This section determines the biaxial strain in the (001) plane for which the strain normal to the plane of Ni6SiGe (P4/mmm) is 2.18 % within 0.20 %. All runs use PBEsol in VASP 6.6.1. Runs are available at -2, -1, +1 and +2 % and at no intermediate or further settings.

A first run at +2 % results in -2.15 %.

It is known that a crystal that is stretched in a plane usually gets thinner across it. With the current value too low, this points to -1 % as the next setting. The run gave 1.06 %.

From the last two runs, a linear estimate gives roughly -2.0 %. The next run is therefore at -2 %, the nearest possible setting, and gives 2.08 %.

This is sufficiently close to the target of 2.18 %, so the search ends after three runs.